Calculations with PET-OMat-S (UPET 0.3.1) are used to find the strain along [001] under uniaxial stress that brings the volume per atom of HfTaNbN3 (Imm2) to 11.375 Å³, within 0.008 Å³. Calculations are available only at the following settings: 0, +1.2, +2.4 and +3.6 %.

At 0 %, the initial calculation yields 11.214 Å³.

The result so far is too low. Given that stretching a crystal usually gives it more volume, +2.4 % is chosen next and yields 11.317 Å³.

Taking the last two results as linear gives about +3.8 % for the target. The nearest available setting is +3.6 %, with 11.370 Å³.

The target of 11.375 Å³ is thus reached within tolerance after three runs.